Runs in GPAW 26.7.0 with revPBE are used to find the biaxial strain in the (010) plane at which the band gap of ScAl2GaN4 (Pm) comes to 2.63 eV, to within 0.03 eV. Relaxation of the structures was done first, with PBEsol. Runs are possible only at 0, +1.5, +3 and +4.5 %.

At 0 %, the first calculation gives 3.31 eV. Since the first run sat at the edge of the available settings and its value was too high, the remaining settings all lie on one side. Of these, +1.5 % is tried next and gives 3.11 eV. Drawing a straight line through the last two results puts the target near +5.1 %. At +4.5 %, the nearest available, the value is 2.64 eV. This is close enough, and the search ends.